Screening of crystals of space group Imm2 for a target volume per atom

Among 10 crystals of space group Imm2, a crystal with a volume per atom of 12.258 Å³ (tolerance 0.700 Å³) was sought. Each candidate was calculated in turn with PET-MAD-S 1.6 in UPET.

The mean atomic mass was known for each candidate in advance:

```
candidate     mean atomic mass (u)
Cu2GeO3                       41.3
Al3Sb2As                      66.6
TaNb5P6                       69.3
Al2Ga3Sb3As2                  77.8
Si2GeSnO8                     31.3
Zn4CdTe4S                     91.6
Au3Sn                        177.4
GaBiTeS2                      94.1
Zn4CdSe4S                     72.2
GaInTeS2                      75.3
```

Earlier results for crystals of space group Imm2 showed that those with a higher mean atomic mass mostly had a larger volume per atom. This trend was used to choose the next candidate.

1. The search started with Al2Ga3Sb3As2, which gave 26.520 Å³.
2. With the result too high, the search moved to a lower mean atomic mass: Si2GeSnO8 (31.3 u), which gave 9.257 Å³.
3. A linear estimate from the last two results placed the target near a mean atomic mass of 39.4 u. The closest remaining candidate, Cu2GeO3 at 41.3 u, returned 11.947 Å³.

This crystal matched the requirement, and the search ended after three runs.